We want to find the strain along [001] under uniaxial stress at which HfTi2Nb3N6 (C2/m) has a volume per atom of 10.71 Å³, within 0.01 Å³. The runs are done with SevenNet-0 in SevenNet. Keep in mind that calculations are available only at -2, -1, 0, +1 and +2 %, so the answer has to be one of these settings.

At 0 %, the first calculation yields 10.74 Å³.
So far the result is too high. Recall that stretching a crystal usually gives it more volume. Following that, we try −2 % next and obtain 10.69 Å³.
From the last two runs, a linear estimate gives roughly −1.2 %. The closest available choice is −1 %, where we find 10.71 Å³.
This is within the tolerance, so the search stops here.